Calculations with PET-OMAD-S in UPET determine the biaxial strain in the (001) plane at which the mean nearest-neighbour distance of Ba3Zr2HfO9 (Cmmm) comes to 2.239 Å, within 0.001 Å. The accessible settings are limited to -1, -0.5, 0, +0.5 and +1 %.

First run: 0 %, with 2.254 Å. With the value too high and given that stretching a crystal usually moves its atoms apart, the next run uses -0.5 %. It gives 2.247 Å. A linear estimate from the last two runs puts the target near -1.07 %. The closest setting available is -1 %, which gives 2.239 Å. This meets the target within the tolerance, and no further runs are needed.